Exercise: which of 15 lanthanum-doped crystals has a change in volume per atom of 4.881 %, within 0.300 %? The change in volume per atom is calculated with PBEsol in VASP 6.6.1, one candidate at a time. Below, distance to the site's neighbours for each candidate, taken from earlier calculations.

```
candidate  crystal structure                                                             defect  mean distance to neighbours (Å)
Hf3TiO8                I-42m                                         La-doped, cell of 24 atoms                            2.350
BaSrAlGa3               P3m1                                         La-doped, cell of 24 atoms                            3.381
Na2CaOF2              P4/mmm  La-doped, +1% biaxial strain in the (001) plane, cell of 24 atoms                            2.355
ZrHfO4                  Pban                                         La-doped, cell of 24 atoms                            2.416
CaHF            half-Heusler                                         La-doped, cell of 24 atoms                            2.413
MgZn2O3                I-4m2                                         La-doped, cell of 30 atoms                            2.263
Ba2CuHgO4             P4/mmm                                         La-doped, cell of 32 atoms                            2.579
YAuO2               P6_3/mmc                                         La-doped, cell of 32 atoms                            2.384
BaF2                fluorite                                         La-doped, cell of 24 atoms                            2.428
BaSr3F8                Pm-3m                                         La-doped, cell of 24 atoms                            2.478
BaFe2As2              I4/mmm                                         La-doped, cell of 25 atoms                            3.590
BaCu2S2               I4/mmm                                         La-doped, cell of 25 atoms                            3.123
CdO                 wurtzite                                         La-doped, cell of 36 atoms                            2.293
HfSnO4                Pmn2_1                                         La-doped, cell of 24 atoms                            2.331
Sr2TiReO6              Fm-3m                                         La-doped, cell of 40 atoms                            2.737
```

For lanthanum-doped crystals, earlier results show that those with a larger distance to the site's neighbours mostly have a smaller change in volume per atom, so the choice follows distance to the site's neighbours. The first candidate is La-doped BaCu2S2, with a change in volume per atom of −2.512 %. This is too low, so a crystal with a smaller distance to the site's neighbours comes next: La-doped MgZn2O3, with a distance to the site's neighbours of 2.263 Å. It gives 4.934 %. The search ends here: this crystal is the one sought, after two runs.